The question is which of 13 crystals that contain hafnium reaches a formation energy of −0.4022 eV/atom, within 0.1000 eV/atom. I compute the candidates one by one with PBE in GPAW. The mean atomic mass of each candidate is already known and is listed below.

| candidate | structure | mean atomic mass (u) |
|---|---|---|
| ZrHf2TiO8 | Pmm2 | 52 |
| Sr2ZrHfO6 | Pmma | 54 |
| Hf4CN3 | Pm-3m | 96 |
| SrHfO3 | P4/mbm | 63 |
| BaHf2SnO6 | Amm2 | 71 |
| HfRhSi | P-62m | 103 |
| HfMoCN | P-3m1 | 75 |
| HfS2 | P4_2/nmc | 81 |
| Zr3HfS8 | Pmm2 | 59 |
| HfTiO4 | P2/c | 48 |
| HfVMn | Imma | 95 |
| SrHfAs6 | Cm | 89 |
| HfTiTe4 | Pc | 123 |

I chose candidates with this in mind: among crystals that contain hafnium, earlier results show that the formation energy is mostly higher where the mean atomic mass is higher. Starting with HfVMn, I obtain a formation energy of −0.2526 eV/atom. Since the value is above the target, I choose HfS2, whose mean atomic mass is lower at 81 u. Its result is −1.3134 eV/atom. To bring the value up, I pick SrHfAs6, with a higher mean atomic mass (89 u), and get −0.3557 eV/atom. So this crystal is the one I was looking for, found after three runs.